**Search among films with (11-20) faces for a wanted ionisation energy**

Using the unnamed code with HSEsol, the ionisation energy was computed candidate by candidate to find which of 11 films with (11-20) faces comes to 3.42 eV within 0.08 eV. The geometries used here come from an earlier relaxation with PBEsol.

For reference, the table below lists the band gap of all candidates, taken from earlier calculations.

| candidate | crystal structure | film | band gap (eV) |
|---|---|---|---|
| MgZn3O4(11-20) | R3m | 6.4 Å | 3.282 |
| GaAlN2(11-20) | R3m | 6.3 Å | 3.231 |
| GaAlP2(11-20) | R3m | 11.6 Å | 1.769 |
| Y3AlN4(11-20) | R-3m | 5.0 Å | 0.902 |
| Lu2Tl5Bi3Te10(11-20) | – | 11 Å, Lu at the surface | 0.807 |
| AlInSbAs(11-20) | P3m1 | 10.8 Å | 1.521 |
| ScZnAlO4(11-20) | R3m | 8.0 Å | 4.724 |
| Ga2In3As2P3(11-20) | R3m | 8.2 Å | 1.749 |
| Ga5As3P2(11-20) | R3m | 7.9 Å | 1.625 |
| Zn3Hg2S5(11-20) | R3m | 3.9 Å | 2.959 |
| Pb5TeSeS3(11-20) | R3m | 4.3 Å | 2.084 |

The choice of candidates was guided by earlier results for films with (11-20) faces, in which those with a larger band gap mostly show a higher ionisation energy.

Calculation starts with Zn3Hg2S5(11-20), which gives 6.48 eV. As the value is above the target, Y3AlN4(11-20) is chosen next for its smaller band gap of 0.902 eV, and it gives 3.38 eV. The search thus ends with this crystal, which meets the target within the tolerance.